The task is to find the share of Al replaced by In at which the lattice parameter c of Al2PN (R3m) reaches 18.951 Å, within 0.080 Å. We answer it with LDA calculations in the unnamed plane-wave code. Here the available settings are 0, 25, 62.5, 75 and 100 %, and results exist for no others.

Starting at 75 %, the result is 18.559 Å. The result falls short of the target, and one run cannot tell us which way to go. A second run at 62.5 % gives 18.232 Å.

The linear estimate from the last two runs is about 90 %, so the next run is at the nearest available setting, 100 %. It gives 18.994 Å. This meets the target of 18.951 Å within the tolerance, which ends the search.